# Choice of a crystal with a prescribed ionisation energy from films with (100) faces

Which of 11 films with (100) faces comes to an ionisation energy of 7.05 eV, within 0.10 eV? Calculations with PBEsol in GPAW 26.7.0, made one candidate at a time, answer this. For each candidate, the band gap was already available from earlier calculations. These values are as follows.

```
candidate	crystal structure	film	band gap (eV)
Al3BiAs2(100)	I-4m2	4.2 Å	1.026
CaCdF4(100)	C2/m	6.2 Å	4.400
ZnO(100)	P4_2/mnm	11.1 Å	0.960
Al4N3F3(100)	C2	12.2 Å	1.612
ZnP2(100)	Pna2_1	4.6 Å	1.494
GaIn2As3(100)	Imm2	4.2 Å	1.524
GeSiC2(100)	P-4m2	4.7 Å, H-capped	2.599
Ba5P4(100)	Pnma	8.3 Å	0.586
Mg2SiGeO6(100)	–	10 Å, Ge at the surface	2.697
NbAlO4(100)	C2/m	17.4 Å	3.159
HfTiO4(100)	Pmma	3.9 Å	2.789
```

In earlier results for films with (100) faces, those with a larger band gap mostly had a higher ionisation energy. I relied on this when choosing the next candidate. I began with GeSiC2(100), which gave 4.92 eV. As the result was below the target, the next candidate needed a larger band gap. CaCdF4(100), with 4.400 eV, gave 8.03 eV. With the result too high, a smaller band gap was called for, and NbAlO4(100) (3.159 eV) came next, giving 7.68 eV. This is too high, so I turned to a crystal with a smaller band gap: Mg2SiGeO6(100), whose band gap is 2.697 eV. It gave 6.70 eV. I estimated the required band gap at about 2.862 eV with a straight line through the last two points. HfTiO4(100), at 2.789 eV, was the closest match left and gave 7.11 eV. That places the crystal within the tolerance, and the search among the candidates ended there.